The biaxial strain in the (0001) plane is sought at which the density of WN (WC type) comes to 16.457 g/cm³ (tolerance 0.060 g/cm³). Method: r2SCAN in VASP 6.6.1. The available settings are -3, -1.5, 0, +1.5 and +3 %, and no others.

A first run at 0 % yields 16.167 g/cm³.

Because stretching a crystal usually lowers its density, a value that is too low calls for −1.5 %. Result: 16.447 g/cm³. The target of 16.457 g/cm³ is met within the tolerance, and the search stops here.